**Determination of the biaxial strain in the (001) plane required for a target density in SiGe2SnO8 (P-1)**

The density of SiGe2SnO8 (P-1) was calculated with LAMMPS 22 Jul 2025 at the rigid-ion Morse level for several values of the biaxial strain in the (001) plane, until a value of 6.01 g/cm³ was reached within 0.01 g/cm³. The search is limited to the values -0.5, 0, +0.5 and +1 %, at which calculations can be performed.

The search was started at 0 %, where 5.98 g/cm³ was found. The value obtained so far was too low. Since stretching a crystal usually lowers its density, the search moved to -0.5 %, which gave 6.01 g/cm³. The target of 6.01 g/cm³ is thus met within the tolerance, and the search was concluded after two runs.